Among 13 crystals that contain oxygen, a crystal with a longitudinal speed of sound of 5.55 km/s ± 0.10 km/s is sought. Candidates are calculated one after another using SevenNet at the SevenNet-0 level. The table below lists the volume per atom of the candidates, as determined in earlier calculations.

```
candidate	structure	volume per atom (Å³)
CsKGeH6O6	R3	11.47
MgZr2O5	Cmcm	13.94
Ba2LaVO6	C2/m	15.62
Ba4TiTa2FeO12	I4/mmm	14.09
Ba3Sn2O7	I4/mmm	16.10
In6IrSi2O8	Fm-3m	15.65
SiGeSnO6	P1	15.27
LuYO2F2	R3m	12.96
VGeO4	Cmmm	10.05
VSn3O8	Immm	12.00
Th4SeS3O4	I4mm	18.36
LaGa2BiO6	P4/mmm	11.96
LiNiO2	P4/mmm	8.46
```

For crystals that contain oxygen, earlier results indicate that the longitudinal speed of sound is mostly lower where the volume per atom is larger. The candidates are chosen on this basis.

VGeO4 was calculated first and yielded 7.87 km/s. Since the value was above the target, SiGeSnO6 was tried next, with a larger volume per atom of 15.27 Å³. The result was 3.82 km/s. A straight line through the last two results put the target at a volume per atom of about 13.04 Å³. Of the remaining candidates, LuYO2F2 came nearest (12.96 Å³) and gave 5.55 km/s. The result lies within the tolerance, and the crystal is taken as the one that was looked for.